**Matching a required effective electron mass within crystals that contain aluminium**

Candidates: 10 crystals that contain aluminium. The effective electron mass of each is calculated in turn with PBE+D4 in CP2K until one reaches 0.15 mₑ within 0.02 mₑ.

For each candidate, band gap is already available from earlier calculations:

\begin{tabular}{lr}
\hline
candidate & band gap (eV) \\
\hline
Al3GaInP5 (Imm2) & 1.4 \\
AlCuCl4 (P2/m) & 1.5 \\
Al3GaInSb5 (Cm) & 0.7 \\
Al3InSb2As2 (Amm2) & 0.4 \\
Al2SiO5 (Pnma) & 5.1 \\
Al2SbAs (P-4m2) & 0.8 \\
AlGa2InAs4 (P-4m2) & 0.4 \\
Al4As2PN (I-4) & 0.9 \\
AlGa2As2P (Imm2) & 1.1 \\
Al2SbAs (Pmn2\_1) & 0.9 \\
\hline
\end{tabular}

For crystals that contain aluminium, earlier results show that those with a larger band gap mostly have a larger effective electron mass. The next candidate is chosen on this basis.

Candidate 1: AlCuCl4. Result: 0.47 mₑ. The last value is too high. Moving to a smaller band gap, the next candidate is Al3InSb2As2, with 0.4 eV. It gives 0.08 mₑ. Joining the last two results by a straight line gives a band gap of roughly 0.6 eV for the target. The closest candidate left is Al3GaInSb5, with 0.7 eV. It gives 0.05 mₑ. The value for Al3GaInSb5 is further from the target than before, which the rule of thumb does not predict. Other factors besides the band gap apply, and the search proceeds. To raise the value, a crystal with a larger band gap is taken: Al3GaInP5, at 1.4 eV. Its result is 0.37 mₑ. Since the value exceeds the target, Al2SbAs (P-4m2) is chosen next for its smaller band gap of 0.8 eV. Result: 0.15 mₑ. This crystal satisfies the requirement, so no further candidates are checked. Total: five runs.